This section looks for a minimum direct gap of 0.80 eV among 13 films that contain gallium, with a tolerance of 0.07 eV. Calculations use r2SCAN in VASP 6.6.1 and are done one by one.

Earlier calculations provide the mean nearest-neighbour distance for all candidates. They are listed here.

\begin{tabular}{lrrr}
\hline
candidate & crystal structure & film & mean nearest-neighbour distance (Å) \\
\hline
GaAlAs2(11-20) & R3m & 12.2 Å & 2.44 \\
Ga2InAs2P(100) & Imm2 & 4.1 Å & 2.37 \\
AlGaInAs3(11-20) & P3m1 & 6.2 Å & 2.47 \\
ZnGa2S4(101) & I-42m & 9.3 Å & 2.22 \\
Al4GaAsP4(010) & Cm & 7.8 Å & 2.34 \\
ScAl2GaO6(10-10) & P-3m1 & 8.2 Å & 1.86 \\
GaHgSbTe(11-20) & R3m & 6.6 Å & 2.66 \\
GaIn2SbAs2(100) & Imm2 & 8.6 Å & 2.55 \\
Ga2In3Sb2As3(11-20) & R3m & 4.3 Å & 2.54 \\
GaInTe2(11-20) & R-3m & 4.3 Å & 2.87 \\
AlGa4P5(11-20) & R3m & 3.8 Å & 2.28 \\
AlGa2InP4(010) & Cm & 7.8 Å & 2.35 \\
AlGa3InP5(11-20) & R3m & 3.9 Å & 2.30 \\
\hline
\end{tabular}

The choice is guided by earlier results for films that contain gallium. In these, the minimum direct gap is mostly smaller where the mean nearest-neighbour distance is larger.

We start with Ga2InAs2P(100), which gives 2.11 eV.

The value is above the target, so we pick a larger mean nearest-neighbour distance. GaHgSbTe(11-20) has 2.66 Å and gives 0.86 eV.

This crystal is the one that was looked for.